I used LDA (VWN) in FLEUR MaX-R8.1 to find which of 9 crystals that contain palladium reaches a maximum atomic spin moment of 0.737 μB. The tolerance was 0.090 μB, and each run covered one candidate. The structures were not relaxed with the method used here. That step was done with PBEsol.

I looked up the density of states near the Fermi level for each candidate in earlier calculations. The table below lists them.

| candidate | structure | DOS within 0.2 eV of the Fermi level (states/eV per atom) |
|---|---|---|
| NiPd | WC type | 2.0 |
| Fe4Co2NiPd | P4mm | 1.0 |
| MnFePdPt | Cmmm | 1.1 |
| Co2Ni3PdRu2 | Pmm2 | 1.7 |
| Co3Pd2 | C2/m | 1.0 |
| CoPd | P4/mmm | 1.3 |
| CoNiPd | P-3m1 | 1.3 |
| NiPd | R-3m | 1.7 |
| FeNi2Pd | P4/mmm | 0.8 |

I went by a trend seen in earlier results for crystals that contain palladium. Those with a higher density of states near the Fermi level mostly have a smaller maximum atomic spin moment.

I started with CoNiPd, which gives 1.781 μB. Too high, so I picked Co2Ni3PdRu2, whose density of states near the Fermi level is higher at 1.7 states/eV per atom. Its result is 1.204 μB. The last two results, on a straight line, reach the target at a density of states near the Fermi level near 2.0 states/eV per atom. Among the candidates left, NiPd (WC type) is nearest with 2.0 states/eV per atom. It comes out at 0.809 μB. That settles it, after three runs in total.